This memo tracks a search through 12 crystals that contain selenium for an effective hole mass of 0.278 mₑ, within 0.020 mₑ. Each candidate is run separately with HSE06 in VASP. For each candidate, the band gap from earlier calculations is listed below.

| candidate | structure | band gap (eV) |
|---|---|---|
| GeSe2 | I-42d | 2.685 |
| Sc2AgAsSe2 | I-4m2 | 1.931 |
| AlGa3Ag4Se8 | C2 | 1.616 |
| Mg2ZnCdSe4 | I-42m | 2.658 |
| Pb2TeSe | P4/mmm | 0.557 |
| SnSeS | I2_12_12_1 | 2.705 |
| Zn2SeS | P-4m2 | 2.700 |
| SrSe | CsCl type | 2.181 |
| Ba3Se2S | Immm | 2.908 |
| CaMg2Se3 | P-3m1 | 3.233 |
| HfSe2 | Pca2_1 | 1.496 |
| AlGa2Cd3As3Se3 | Cm | 1.361 |

Earlier results for crystals that contain selenium show that a larger band gap mostly goes with a larger effective hole mass. We use that to guide the choice.

For the first candidate, AlGa2Cd3As3Se3, the effective hole mass is 0.183 mₑ.

Too low. Next is AlGa3Ag4Se8, whose band gap is larger at 1.616 eV, and it gives 0.353 mₑ.

The straight line through the two most recent results hits the target at about 1.504 eV in band gap. Nearest remaining is HfSe2, at 1.496 eV, giving 0.273 mₑ.

So this is the one, and the search ends here.